The goal is a uniaxial stress of 1.6 GPa, within 0.2 GPa, for Cd2Ge2AsP3 (C2). The setting to adjust is the strain along [100] under uniaxial stress, and each run uses r2SCAN in the unnamed plane-wave code. For this exercise, the available settings are limited to -2, -1, +1 and +2 %.

Starting at -2 %, the result is -1.5 GPa. So far the result is too low, and it is known that more stretching needs more tensile stress. The search therefore continues with +1 % and obtains 0.8 GPa.

Drawing a straight line through the last two results gives an estimate of about +2.0 %. We run at +2 %, the nearest available setting, and get 1.6 GPa. The target of 1.6 GPa is now met within the tolerance, and the search is complete.

To summarise, the next table shows all of these runs in the order they were performed.

| strain (%) | uniaxial stress (GPa) |
|---|---|
| -2 | -1.5 |
| 1 | 0.8 |
| 2 | 1.6 |